Our goal was a volume per atom of 11.05 Å³, within 0.02 Å³, for TaC (rock salt). The question was which pressure gave this, and we found out by calculation with PBE in CP2K. We restricted ourselves to 0, 5, 10 and 15 GPa, because no calculations could be carried out at any other setting.

We began with a run at 5 GPa, which gave 10.89 Å³. We were too low at this stage. Since pressure lowers the volume per atom, we moved to 0 GPa, on the side that should correct this. That run gave 11.05 Å³. That result fell within the tolerance of the target, and we ended the search after two runs.